Using CP2K 2026.2 with PBE, the electron affinity is calculated for candidates from 12 films that contain selenium, one at a time, until one reaches 3.724 eV within 0.050 eV. The crystal structures were relaxed beforehand with PBEsol, a different method from the one used for the values here. The candidates and their band gap, as obtained in earlier calculations, are tabulated below.

| candidate | crystal structure | film | band gap (eV) |
|---|---|---|---|
| Pb2TeSe(110) | Pmc2_1 | 9.5 Å | 0.44 |
| Cd4HgSe4S(11-20) | R3m | 4.3 Å | 1.91 |
| Sb4Te3Se3(010) | C2/m | 6.2 Å | 0.00 |
| ScInSe3(11-20) | P6_3/mmc | 8.6 Å | 1.07 |
| Sn2Pb3Te4Se(100) | I4mm | 8.9 Å | 0.45 |
| Cd4Te2SeS(010) | Cm | 8.8 Å | 1.48 |
| Ge4TeSeS2(010) | Cm | 7.9 Å | 0.81 |
| Sc2GeTe2Se2(010) | Imm2 | 8.5 Å | 0.56 |
| Cd2Hg3Te3Se2(100) | Imm2 | 4.5 Å | 1.61 |
| CsBSe3(001) | P2_1/c | 8.9 Å | 1.66 |
| ZrSeO(001) | P2_13 | 11.6 Å | 1.47 |
| SnPb4Se5(11-20) | R-3m | 8.6 Å | 0.82 |

Previous results show a tendency, within films that contain selenium, for a larger band gap to go with a smaller electron affinity. This informs the order in which candidates are examined. Starting with ZrSeO(001) gives an electron affinity of 3.031 eV. This is too low, so a crystal with a smaller band gap comes next: Sc2GeTe2Se2(010), whose band gap is 0.56 eV. It gives 4.146 eV. Drawing a straight line through the two latest results gives a band gap of about 0.90 eV. SnPb4Se5(11-20), with 0.82 eV, is the nearest of those remaining and gives 3.735 eV. The result is within tolerance of the target, which identifies this as the crystal sought.